### Search over biaxial strain in the (100) plane for a target volume per atom in CsSi (I4_1/acd)

Using GPAW with PBEsol, we locate the biaxial strain in the (100) plane at which CsSi (I4_1/acd) reaches a volume per atom of 35.637 Å³ to within 0.050 Å³. The available settings are limited to 0, +0.75, +1.5 and +2.25 %.

Our starting point is +2.25 %, with a result of 36.586 Å³. So far the result is too high. From physics, stretching a crystal usually gives it more volume. This points to +1.5 %, and the run gives 36.297 Å³.

The last two runs define a straight line that meets the target at about -0.21 %. We therefore calculate at 0 %, the nearest option, which gives 35.668 Å³. The search therefore ends after three runs, since the result falls within the tolerance.